# Biaxial strain in its plane as a control on the band gap of WMoS4 (single layer)

Using GFN1-xTB in tblite 0.8.0, we look for the biaxial strain in its plane that brings the band gap of WMoS4 (single layer) to 1.58 eV, within 0.02 eV. We restrict the search to -1, -0.5, 0, +0.5 and +1 %, since these are the only settings at which a run is possible.

At 0 %, our first run yields 1.69 eV. The value lies above the target. A single run gives no direction, so we add a second run at -0.5 %, which gives 1.80 eV. A linear estimate from the last two runs points to about +0.50 %. We run at +0.5 %, the closest setting we have, and get 1.58 eV. That value lies close enough to the target, 1.58 eV, and we stop after three runs.